Which of 13 crystals that contain iridium has a degree of spin polarisation near the Fermi level of 34.33 %, within 3.00 %? The degree of spin polarisation near the Fermi level is calculated with WC in FLEUR MaX-R8.1, one candidate at a time. The crystal structures were relaxed beforehand with PBE.

Each candidate with its known mean atomic mass:

| candidate | structure | mean atomic mass (u) |
|---|---|---|
| Co3Ir | Cmmm | 92.25 |
| Ba2LaIrO6 | Fm-3m | 70.18 |
| Fe2Ni2PdIr3 | Pmm2 | 114.02 |
| IrRu | CsCl type | 146.64 |
| FePt2Ir | Heusler | 159.56 |
| NiCuIr | Fmm2 | 104.82 |
| CoIr2Ru | C2/m | 136.11 |
| TiAl2Ir | I4/mmm | 73.51 |
| Ni2CuIr | Pmmm | 93.29 |
| Co3Ir | P-6m2 | 92.25 |
| Co2NiIr | P4/mmm | 92.19 |
| Mn2FeIr | Heusler | 89.49 |
| CoIr | R-3m | 125.58 |

Earlier results for crystals that contain iridium show that those with a higher mean atomic mass mostly have a lower degree of spin polarisation near the Fermi level. This trend guides the choice of candidates, and it applies only to crystals that contain iridium.

Mn2FeIr comes first and gives 81.57 %. The next candidate, CoIr2Ru, has a higher mean atomic mass of 136.11 u and gives 6.21 %. Linear estimate: a mean atomic mass of about 118.71 u. The nearest remaining candidate, Fe2Ni2PdIr3 (114.02 u), gives 5.16 %. The result for Fe2Ni2PdIr3 moved away from the target, against the rule of thumb, so the mean atomic mass is not all that counts. The search continues. The next candidate, Co2NiIr, has a lower mean atomic mass of 92.19 u and gives 33.68 %. This crystal is the one sought, and the search ends after four runs.